## Finding the strain along [100] under uniaxial stress that gives W3MoS8 (Imm2) a chosen volume per atom

We look for the strain along [100] under uniaxial stress at which W3MoS8 (Imm2) has a volume per atom of 17.4 Å³, within 0.1 Å³, using PET-MAD-S 1.6+D3(BJ) in UPET 0.3.1. Keep in mind that runs can be done only at -4.5, -3, -1.5 and 0 %.

The search begins with a run at −3 %, which gives 17.6 Å³. The current result is too high. We know that stretching a crystal usually gives it more volume, so we move to −4.5 %, and the value there is 17.4 Å³. That is close enough to the target of 17.4 Å³, and the search stops.